Which crystal should we pick? The candidates are 16 point defects in crystals that contain boron. The goal is a maximum gap near the Fermi level of 4.1 eV, within 0.2 eV. We compute the maximum gap near the Fermi level of each candidate separately, with r2SCAN+rVV10 in the unnamed code.

The table below lists the change in volume per atom for each candidate. These values come from earlier calculations.

| candidate | crystal structure | defect | change in volume (%) |
|---|---|---|---|
| AlBN2 | Pmc2_1 | Pb-doped, cell of 32 atoms | 4.63 |
| AgBC4N4 | P-43m | Al-doped, cell of 40 atoms | 5.44 |
| YAl3B4O12 | R32 | Zn-doped, cell of 40 atoms | 2.02 |
| AlBO3 | R-3c | Zn-doped, cell of 40 atoms | 2.04 |
| Ga3B4P7 | I-4m2 | 6.67% Ge | -0.12 |
| AlInB2P4 | Amm2 | Sn-doped, cell of 32 atoms | 1.47 |
| SrSnB2O6 | R-3 | Bi-doped, cell of 40 atoms | 2.58 |
| GaBO3 | R-3c | Zn-doped, cell of 40 atoms | 2.83 |
| BaGeB2O6 | R-3 | P-doped, cell of 40 atoms | 3.74 |
| BP | R3m | Si-doped, cell of 50 atoms | -0.65 |
| AlB2PN2 | Cm | 5% O | -1.73 |
| AlBAs2 | P-4m2 | 12.5% Si | 2.30 |
| B | R-3m | Be-doped, cell of 48 atoms | 0.89 |
| BN | zinc blende | Si-doped, cell of 54 atoms | 2.30 |
| CuBSe2 | I-42d | Zn-doped, cell of 40 atoms | 0.69 |
| Mg3BN3 | P6_3/mmc | Ge-doped, cell of 56 atoms | 1.56 |

For point defects in crystals that contain boron, past results show a trend. When the change in volume per atom is larger, the maximum gap near the Fermi level is mostly larger as well. We let this guide the search.

1. We begin with Be-doped B. Its calculated maximum gap near the Fermi level is 0.9 eV.
2. Since the value is too low, a crystal with a larger change in volume per atom is chosen next. This is P-doped BaGeB2O6, with 3.74 %, and it gives 1.9 eV.
3. With the result below the target, the search moved to Al-doped AgBC4N4, whose change in volume per atom is larger at 5.44 %, and obtained 4.3 eV.

So this is the crystal that matches the target of 4.1 eV. The search ends.